Zinc-doped crystals that contain phosphorus: which one has the wanted substitution energy

Which of 9 zinc-doped crystals that contain phosphorus has a substitution energy of 0.409 eV, within 0.040 eV? Candidates are calculated one at a time with PET-OMat-S using UPET 0.3.1. Each candidate has a known change in volume per atom from previous calculations. The table shows these values.

\begin{tabular}{lrrr}
\hline
candidate & crystal structure & defect & change in volume (\%) \\
\hline
GaAlP2 & I-42d & Zn-doped, cell of 32 atoms & 0.034 \\
Al3In3SbAs3P2 & P31m & Zn-doped, cell of 36 atoms & -0.115 \\
Ga3As2P & P3m1 & Zn-doped, cell of 24 atoms & -0.370 \\
AlGa2P3 & P3m1 & Zn-doped, cell of 48 atoms & 0.006 \\
Al3Ga2InP6 & Cm & Zn-doped, cell of 36 atoms & 0.056 \\
GaBP2 & R3m & Zn-doped, cell of 28 atoms & -0.693 \\
Al3Sb2P & Imm2 & Zn-doped, cell of 30 atoms & 0.009 \\
InBP2 & P-4m2 & Zn-doped, cell of 32 atoms & -2.068 \\
AlInAsP & R3m & Zn-doped, cell of 28 atoms & -1.893 \\
\hline
\end{tabular}

Earlier results for zinc-doped crystals that contain phosphorus show a trend. Those with a larger change in volume per atom mostly have a higher substitution energy. This trend guides the choice of candidates.

The first crystal tried is Zn-doped Ga3As2P, with a substitution energy of 0.516 eV. This is too high. So a crystal with a smaller change in volume per atom is next: Zn-doped GaBP2, with −0.693 %. It gives 0.433 eV. This crystal meets the target. No further candidates were checked.